Volume per atom of ZrHfTiN3 (P3m1) as a function of strain along [0001] under uniaxial stress

For ZrHfTiN3 (P3m1), we look for the strain along [0001] under uniaxial stress that brings the volume per atom to 11.058 Å³, to within 0.009 Å³, using PET-MAD-S 1.6 calculations in UPET 0.3.1. Runs can be done only at -2, -1, 0, +1 and +2 %, and at no other settings.

Run one is at +1 % and comes out at 11.182 Å³.

The current value is too high. It is known that stretching a crystal usually gives it more volume, so -1 % is the sensible next setting. It gives 11.096 Å³.

The last two runs, joined by a straight line, suggest about -1.9 %. At -2 %, the nearest setting on offer, the result is 11.052 Å³.

This result is within tolerance, and the search is done.

The table that follows gathers the runs described above, listed in the order they were made.

```
strain (%)	volume per atom (Å³)
1	11.182
-1	11.096
-2	11.052
```